# Volume per atom of TlBiSe2 (R-3m) as a function of share of Se replaced by Te

The question is at which share of Se replaced by Te the volume per atom of TlBiSe2 (R-3m) comes to 29.838 Å³ to within 0.300 Å³. It is answered by calculations with PBEsol in ABINIT 10.8.3. Only the settings 0, 25, 50, 75 and 100 % are available for the calculations.

The first run is made at 100 % and gives 33.781 Å³. The first run used an end setting of the range and its result was too high, so only settings on one side remain. The next is 75 %, which gives 32.454 Å³. The last two runs, joined by a straight line, place the target at about 26 %. At 25 %, the nearest setting available, the result is 29.970 Å³. The value is within the tolerance, which ends the search after three runs.